The aim was to find the biaxial strain in its plane for which the electron affinity of Ge2Bi2Se5 (single layer) equals 4.959 eV to within 0.010 eV. To this end, PBEsol calculations were run with VASP. For this search, computations are limited to the settings -0.5, 0, +0.5 and +1 %.

Initially, 0 % was used, and 4.879 eV was obtained. With the value below the target and only one run available, a second point was required. At −0.5 %, 4.802 eV was obtained. According to a straight line through the last two runs, the target lies at about +0.52 %. The closest setting available, +0.5 %, gave 4.954 eV. This lies within the tolerance, and the search is ended.